Screening crystals that contain zinc for a wanted minimum direct gap

Among 12 crystals that contain zinc, the goal is a minimum direct gap of 1.0 eV, within 0.1 eV. Candidates are calculated individually with PBE using VASP 6.6.1.

For each candidate we already have the mean nearest-neighbour distance from earlier calculations:

```
candidate            mean nearest-neighbour distance (Å)
Mg2ZnO3 (P-6m2)                                     2.03
Zn5TeS4 (I-4m2)                                     2.40
MgZn6CdS8 (P-42m)                                   2.38
Zn6Te2SeS3 (P3m1)                                   2.44
ZnS (NiAs type)                                     2.56
Mg3Zn2Cd3S8 (C2/m)                                  2.61
Zn2HgS3 (P6_3mc)                                    2.39
ZnCd2S3 (Imm2)                                      2.43
CaZn5O6 (P31m)                                      2.02
Mg7ZnO8 (P2/m)                                      2.12
MgZnCd6Hg2Te10 (Pm)                                 2.82
ZnSiO3 (Ibam)                                       1.70
```

Among crystals that contain zinc, the earlier results show a trend: a larger mean nearest-neighbour distance mostly comes with a smaller minimum direct gap. This tells us where to look.

First up is Mg7ZnO8, and its minimum direct gap is 3.6 eV. Since the result is too high, I moved to a crystal with a larger mean nearest-neighbour distance, namely MgZnCd6Hg2Te10 (2.82 Å), which gives 0.3 eV. Fitting a straight line to the last two results suggests a mean nearest-neighbour distance of about 2.67 Å. Among the remaining candidates, Mg3Zn2Cd3S8 (2.61 Å) is nearest, and it gives 1.0 eV. That is within tolerance, so this crystal is the answer to the search.